Aim: find which of 10 crystals that contain palladium reaches a maximum zone-centre phonon frequency without LO shift of 194.44 cm⁻¹, give or take 5.00 cm⁻¹. Method PET-OMat-S, program UPET 0.3.1, one crystal at a time. The candidates with their known mean atomic mass:

\begin{tabular}{lr}
\hline
candidate & mean atomic mass (u) \\
\hline
CoNi2PdGe4 (Pm) & 72 \\
LiMgHgPd (F-43m) & 85 \\
In2Co3Pd3Sb2 (Pmm2) & 97 \\
FeCo6Pd (Pmm2) & 64 \\
NiPdGe2 (Pmn2\_1) & 78 \\
AlFeCo3Pd3 (P-4m2) & 72 \\
LaMg2Pd9 (R-3m) & 95 \\
VPdSi2 (Pmc2\_1) & 53 \\
In3Ni2Au3Pd4 (P3m1) & 123 \\
InPd4Bi (P-6m2) & 125 \\
\hline
\end{tabular}

My choice follows earlier results for crystals that contain palladium, in which a higher mean atomic mass mostly came with a lower maximum zone-centre phonon frequency without LO shift.

1. First candidate: NiPdGe2. Its maximum zone-centre phonon frequency without LO shift comes out as 253.42 cm⁻¹.
2. Too high. I switch to a higher mean atomic mass, choosing LaMg2Pd9 at 95 u: 286.36 cm⁻¹.
3. Against the rule of thumb, LaMg2Pd9 takes me further from the target. The mean atomic mass alone does not decide it, and I go on. Since the value is too high, I pick In3Ni2Au3Pd4, whose mean atomic mass is higher at 123 u. Result: 191.11 cm⁻¹.

That is the one. I stop here.